### Tuning the density of Co2Ir (Immm) by biaxial strain in the (010) plane

This section determines the biaxial strain in the (010) plane for which the density of Co2Ir (Immm) is 13.7 g/cm³ within 0.1 g/cm³. All runs use PET-OMat-S in UPET. Runs are available at 0, +1.5, +3 and +4.5 % and at no intermediate or further settings.

At 0 %, the first calculation gives 14.4 g/cm³. The result so far is too high. Since stretching a crystal usually lowers its density, the next run used +3 %, which gave 13.9 g/cm³. A straight line through the last two runs reaches the target at about +4.2 %. The nearest available setting is +4.5 %, which gives 13.7 g/cm³. This is sufficiently close to the target of 13.7 g/cm³, so the search ends after three runs.